Among 11 crystals of space group R3m, one with a mean nearest-neighbour distance of 2.61 Å, within 0.01 Å, is sought. Calculations use Stillinger-Weber in LAMMPS, for one candidate at a time. For all candidates, the mean atomic mass is known in advance. It is given below.

```
candidate,mean atomic mass (u)
Zn3HgTe3Se,107.3
Zn4Te3Se,90.4
Zn5Hg2TeS6,74.9
Zn2CdHgS4,71.5
Zn2Cd2HgS5,71.6
Hg4Te3Se,158.0
Cd2Hg6Te6SeS,144.1
CdHg3Se4,128.8
Zn3Hg2Se3S2,89.8
Cd4Te3Se,113.9
Hg5Te3Se2,154.4
```

In earlier results for crystals of space group R3m, the mean atomic mass and the mean nearest-neighbour distance mostly rise together. A higher mean atomic mass thus points to a larger mean nearest-neighbour distance. This guides the choice. The search begins with Hg5Te3Se2, which gives a mean nearest-neighbour distance of 2.70 Å. The value exceeds the target. A lower mean atomic mass is called for. Cd2Hg6Te6SeS has 144.1 u and gives 2.68 Å. From the last two results, a linear estimate gives a mean atomic mass of about 108.0 u. Among the remaining crystals, Zn3HgTe3Se is nearest, at 107.3 u. The calculation gives 2.61 Å. This meets the target of 2.61 Å, so the search ends here.